This search finds the share of Pt replaced by Ir that gives Pt (fcc) a density of states near the Fermi level of 1.36 states/eV per atom, within 0.03 states/eV per atom. Each run is a PBEsol calculation in ABINIT. Before these calculations, all structures had been relaxed with PBE. No setting other than 25, 50, 75 and 100 % can be run.

A first calculation at 25 % returns 1.49 states/eV per atom. An extreme setting was tried first and returned a value above the target. The search continues on the one side left, with 50 %, which gives 1.37 states/eV per atom. This matches the target within the tolerance. The search ends here, after two runs.